## Adjusting biaxial strain in the (001) plane to reach a set band gap for CdS (rock salt)

Search over the biaxial strain in the (001) plane for CdS (rock salt), target band gap 0.47 eV, tolerance 0.02 eV. Method r2SCAN, program VASP 6.6.1. Available settings for the runs: 0, +1.5, +3 and +4.5 %. No other values can be run.

At 0 % the first run gives 0.73 eV. The starting setting was the end of the available range, and its value was too high. The search can move in one direction only. Next: +3 %, giving 0.48 eV. Search complete after two runs: +3 %, with 0.48 eV.